## V2O5 (P2_1/m): finding the biaxial strain in the (001) plane that gives a wanted strain normal to the plane

This entry tracks a search for the biaxial strain in the (001) plane that brings the strain normal to the plane of V2O5 (P2_1/m) to −2.6 %, within 0.3 %, using rVV10 calculations in the unnamed plane-wave code. Bear in mind that we can only look at -2.4, -1.2, +1.2 and +2.4 %, since those are the settings for which runs can be done here.

Starting from −2.4 %, the first result is 3.7 %. The value so far is too high. Since a crystal that is stretched in a plane usually gets thinner across it, the next setting to try is −1.2 %, which gives 1.7 %. A straight line through the last two runs reaches the target at about +1.4 %. The nearest available setting is +1.2 %, which gives −1.4 %. From the last two runs, a linear estimate places the target at about +2.1 %. At +2.4 %, the closest available setting, the result is −2.7 %. That is close enough to the target of −2.6 %, and the search ends.